Using SIESTA and PBE, we sought the pressure at which the mean nearest-neighbour distance of La2ZnNiSb4 (P-4m2) comes to 2.88 Å, with a tolerance of 0.01 Å. No setting other than 0, 2, 4 and 8 GPa can be run.

The run at 0 GPa comes first and gives 2.95 Å. So far the result is too high, and pressure usually brings the atoms closer together. The search therefore moves to 4 GPa, with 2.91 Å.

A linear estimate from the last two runs puts the target at about 7.0 GPa, so we run the closest setting, 8 GPa, and get 2.88 Å. That is within tolerance, so no further run is needed. The search took three runs.